Finding the pressure that gives Sn3Te2Se (P-3m1) a chosen mean nearest-neighbour distance

The question here is which pressure brings the mean nearest-neighbour distance of Sn3Te2Se (P-3m1) to 3.0260 Å, with a tolerance of 0.0070 Å. The runs were done with r2SCAN in VASP 6.6.1. Keep in mind that runs can be done only at 0, 2, 4 and 8 GPa.

The search begins with a run at 0 GPa, which gives 3.0998 Å. Our value is too high. It is known that pressure usually brings the atoms closer together. Following that, we try 2 GPa and obtain 3.0596 Å. A straight line through the last two runs reaches the target at about 3.7 GPa. The nearest available setting is 4 GPa, which gives 3.0255 Å. This result is close enough to 3.0260 Å, so we stop here.